**SrTiO3 (cubic perovskite): reaching a target lattice parameter a by varying the share of Ti replaced by Zr**

Which share of Ti replaced by Zr gives SrTiO3 (cubic perovskite) a lattice parameter a of 3.9230 Å? A result within 0.0100 Å counts as a hit. Runs are made with SevenNet-0+D3(BJ) in SevenNet. The calculations can be done only at 0, 25, 50, 75 and 100 %.

The first run is at 75 %. It gives 4.1148 Å.
Too high so far. A single run cannot show the direction. We therefore try 25 %, which gives 3.9839 Å.
Draw a straight line through the last two results. It meets the target near 2 %. The closest setting we can use is 0 %, which gives 3.9172 Å.
This result matches 3.9230 Å within the tolerance. So the search is complete.